The aim of this numerical experiment is to find the share of Ta replaced by Nb at which the mean nearest-neighbour distance of Ta2O5 (Cm) reaches 1.924 Å, within 0.001 Å, using PBEsol calculations in VASP. Runs are available at 0, 33.3, 66.7, 83.3 and 100 % and at no other setting.

The search opens with a run at 0 %, which gives 1.940 Å. The extreme setting used in the first run produced a value that was too high, which leaves only one side of the range open. The run with 66.7 % follows and gives 1.924 Å. Since this falls inside the tolerance, the search ends, after two runs in total.